A search of crystals of space group Amm2 for a target minimum direct gap

We wish to identify which of 13 crystals of space group Amm2 comes within 0.100 eV of a minimum direct gap of 1.260 eV. Each candidate is calculated separately in the unnamed code with PBE. Earlier calculations have already given the formation energy of every candidate. These values are collected in the following table.

```
candidate,formation energy (eV/atom)
MgZn2CdO4,-1.57
ScTaPb2O6,-2.34
Ca2NbBiO6,-2.42
Ta2NbPO10,-2.48
MgZnSi4O10,-2.37
TaNb2BiO10,-2.12
Ga4AsP3,-0.41
BaSrZr2O6,-3.26
Zr2HfSiO8,-3.01
ZrGa2WO8,-2.13
CsLuTi2O6,-2.82
BaSrHf2O6,-3.31
ZrHf3O8,-3.40
```

For crystals of space group Amm2, earlier results suggest a simple rule: where the formation energy is higher, the minimum direct gap is mostly smaller. We let this rule guide the search.

A first calculation is made for Ga4AsP3. The result is 1.103 eV. The result falls short of the target. Following the rule of thumb, we move to a lower formation energy and calculate MgZn2CdO4, whose formation energy is -1.57 eV/atom. The result is 0.756 eV. Here the rule of thumb fails: the result for MgZn2CdO4 is further from the target. The formation energy is a useful guide, but not a complete one. Since the value is too low, the next candidate should have a lower formation energy. We take TaNb2BiO10 (-2.12 eV/atom) and find 1.261 eV. With this result we have found the crystal we were looking for, and no further candidates need to be examined.